## Looking for the right effective hole mass among crystals of space group R3m

There are 8 crystals of space group R3m to choose from, and the target is an effective hole mass of 1.53 mₑ, within 0.03 mₑ. Each candidate gets its own PBEsol calculation in GPAW. Previous calculations supply the band gap for all of the candidates, collected here.

```
candidate  band gap (eV)
VInC2                0.6
Sc2O3                2.9
ZrSnPb2O6            2.9
Cd5Te4Se             0.4
VGaC2                0.6
CsGeI3               0.4
VTlC2                0.3
KPCO                 3.3
```

A useful pattern holds for crystals of space group R3m in earlier results: a larger band gap mostly comes with a larger effective hole mass.

Starting with VInC2, the calculation gives 0.75 mₑ. Below the target, then. Next in line is Sc2O3, chosen for its larger band gap of 2.9 eV, and it gives 0.95 mₑ. To bring the value up, a crystal with a larger band gap is chosen: KPCO, at 3.3 eV. It gives 1.52 mₑ. This is the crystal the search was looking for, found after three runs.